SnGeSiC (Pmm2): pressure required for a target lattice parameter c

The task is to find the pressure that brings the lattice parameter c of SnGeSiC (Pmm2) to 5.4313 Å, within 0.0500 Å, with PET-OMat-S calculations in UPET. Calculations are available only at 0, 5, 10 and 20 GPa.

At 0 GPa, the first run yields 5.8831 Å. It is known that pressure usually shortens the lattice parameters. As the current value is too high, the next run uses 5 GPa and gives 5.7053 Å.

A straight line through the last two runs reaches the target at about 12.7 GPa. The nearest available setting, 10 GPa, gives 5.5184 Å. Continuing in the same direction, the run at 20 GPa gives 5.2903 Å. Between the neighbouring settings 10 GPa and 20 GPa the value passes through the target of 5.4313 Å, but neither result is within the tolerance. Of the two, 10 GPa comes closest, with 5.5184 Å. Interpolating linearly, the target would be reached near 13.8 GPa.